Goal: find the share of Sr replaced by Ca at which the lattice parameter c of Sr2LiPt (Cm) reaches 7.8748 Å, within 0.0400 Å. Calculations with r2SCAN in the unnamed code are used to answer this. Runs can be done at 0, 33.3, 50, 83.3 and 100 % only.

Starting point 83.3 % yields 7.6082 Å. Below target so far. To find out which way to go, the next run is at 50 % and gives 7.8602 Å. Close enough to 7.8748 Å. Done after two runs.